MgZnO2 (R-3m), band gap. Want 3.596 eV, within 0.010 eV. Will scan biaxial strain in the (0001) plane. r2SCAN calculations in VASP. The available settings are -4.5, -3, -1.5 and 0 %. Nothing in between can be run.

At 0 % the value is 3.359 eV. Too low at the first run, which sat at the edge of the settings. So we can only go one way. The next run uses -3 %. Result: 3.554 eV. Step helped, but too small. Continued to -4.5 %. Value: 3.624 eV. -4.5 % and -3 % are neighbours, and the target of 3.596 eV falls between their results. Neither is close enough. The search ends without a match. Best is -4.5 %, at 3.624 eV. Linear interpolation gives about -3.9 % for the target.

Full list of runs, in sequence:

| strain (%) | band gap (eV) |
|---|---|
| 0 | 3.359 |
| -3 | 3.554 |
| -4.5 | 3.624 |